Target: a strain normal to the plane of −0.68 % ± 0.10 % for TiTaAl6 (Cmmm). Runs with PBE in GPAW 26.7.0 vary the biaxial strain in the (010) plane until the target is met. Runs are possible only at -3, -1.5, +1.5 and +3 %.

A run at −3 % opens the search with 1.19 %.

The value so far is too high. Since a crystal that is stretched in a plane usually gets thinner across it, the next run uses +1.5 %. It gives −0.63 %. The value falls within the tolerance. No further run is needed.